## Selecting from films with (11-20) faces by ionisation energy

Among 11 films with (11-20) faces, one with an ionisation energy of 4.914 eV, within 0.060 eV, is sought. Candidates are calculated one at a time with RPBE in VASP 6.6.1. Structural relaxation had been carried out separately, with PBE. The band gap of each candidate, known from earlier calculations, is listed below.

<table>
<tr><th>candidate</th><th>crystal structure</th><th>film</th><th>band gap (eV)</th></tr>
<tr><td>AlInO3(11-20)</td><td>R3c</td><td>10.4 Å</td><td>1.8</td></tr>
<tr><td>Ge3Sn(11-20)</td><td>R3m</td><td>12.7 Å, H-capped</td><td>0.3</td></tr>
<tr><td>SiGe5(11-20)</td><td>P3m1</td><td>6.1 Å, H-capped</td><td>1.4</td></tr>
<tr><td>SiGe2Pb(11-20)</td><td>R3m</td><td>4.2 Å</td><td>0.4</td></tr>
<tr><td>AlGa2N3(11-20)</td><td>P3m1</td><td>8.0 Å</td><td>1.6</td></tr>
<tr><td>InBP2(11-20)</td><td>R3m</td><td>7.4 Å</td><td>0.6</td></tr>
<tr><td>AlInCdO4(11-20)</td><td>R3m</td><td>8.4 Å</td><td>1.2</td></tr>
<tr><td>GeTe(11-20)</td><td>R3m</td><td>4.2 Å</td><td>0.6</td></tr>
<tr><td>Cd2TeSe(11-20)</td><td>P3m1</td><td>6.8 Å</td><td>1.7</td></tr>
<tr><td>SrCaBr4(11-20)</td><td>R-3m</td><td>10.4 Å</td><td>3.9</td></tr>
<tr><td>BeGeAs2(11-20)</td><td>R3m</td><td>9.7 Å</td><td>0.2</td></tr>
</table>

The choice is guided by earlier results for films with (11-20) faces, in which the ionisation energy is mostly higher where the band gap is larger.

1. First, SrCaBr4(11-20) is calculated, giving 5.897 eV.
2. Too high. Moving to a smaller band gap, the next candidate is AlInO3(11-20) (1.8 eV), which gives 6.453 eV.
3. Contrary to the rule of thumb, AlInO3(11-20) lies further from the target, which shows that the band gap does not decide alone. The search continues. Since the result lies above the target, the next candidate should have a smaller band gap. The choice is BeGeAs2(11-20) (0.2 eV), giving 4.932 eV.

The crystal sought is thus found, its value meeting the target of 4.914 eV within the tolerance.